Which strain along [11-20] under uniaxial stress brings Y (hcp) to the wanted volume per atom?

We look for the strain along [11-20] under uniaxial stress at which the volume per atom of Y (hcp) reaches 33.67 Å³, within 0.03 Å³, and answer this with r2SCAN calculations in GPAW. At present the workflow accepts just the settings -1.5, -0.75, 0, +0.75 and +1.5 %.

We begin with a run at 0 %, which gives 33.41 Å³. The current value is too low, and stretching a crystal usually gives it more volume. The next run therefore uses +1.5 % and returns 33.66 Å³. The value is close enough to 33.67 Å³, so no further runs follow.